**Screening crystals that contain germanium for a given cohesive energy**

Which of 10 crystals that contain germanium has a cohesive energy of 6.242 eV/atom, within 0.050 eV/atom? I calculate the cohesive energy one candidate at a time with AFQMC in the unnamed code with VASP 6.6.1. All calculations start from structures relaxed with r2SCAN. Below, I list the known mean atomic mass of every candidate.

| candidate | structure | mean atomic mass (u) |
|---|---|---|
| Cd2SiGeN4 | I-4 | 48 |
| Ba2SiGeN4 | I-4 | 54 |
| AgGeBO4 | I-4 | 36 |
| Mg2SiGeN4 | I-4 | 26 |
| Sr2SiGeO6 | Fm-3m | 37 |
| Sr2SiGeN4 | I-4 | 41 |
| ZnGeO3 | R3c | 37 |
| Si4GeC5 | P3m1 | 25 |
| Ca2SiGeO6 | Fm-3m | 28 |
| Ca2SiGeN4 | I-4 | 30 |

Among crystals that contain germanium, a higher mean atomic mass has mostly gone with a lower cohesive energy in earlier results. This guides which candidate I try next.

First, Ca2SiGeN4: 5.068 eV/atom.

Since the value falls short, I move to a lower mean atomic mass and choose Si4GeC5 (25 u). The result is 6.273 eV/atom.

This is the crystal I was looking for, so the search ends here.